Search over biaxial strain in the (001) plane for a target mean nearest-neighbour distance in HfGe3O8 (Cmmm)

Using VASP 6.6.1 with r2SCAN, we locate the biaxial strain in the (001) plane at which HfGe3O8 (Cmmm) reaches a mean nearest-neighbour distance of 1.887 Å to within 0.002 Å. The available settings are limited to -3.6, -2.4, -1.2 and 0 %.

The search begins at -1.2 %, which gives 1.901 Å. So far the result is too high. From physics, stretching a crystal usually moves its atoms apart. This points to -2.4 %, and the run gives 1.886 Å. This value is within the tolerance, which ends the search.